The task: find the biaxial strain in the (0001) plane at which GaIn3N4 (P3m1) has a density of 6.833 g/cm³, give or take 0.009 g/cm³. Calculations with PBEsol, run in VASP, will answer it. In this tutorial, the only settings we can run are -1, -0.5, 0, +0.5 and +1 %.

The first calculation, at -0.5 %, gives 6.792 g/cm³.

So far the value is too low. Since stretching a crystal usually lowers its density, the next setting should lie on the side this points to, so we try -1 %. It gives 6.837 g/cm³.

This result is close enough to the target of 6.833 g/cm³, and the search stops here after two runs.

To hit 6.833 g/cm³ exactly, interpolation between the runs points to a setting of about -0.956 %.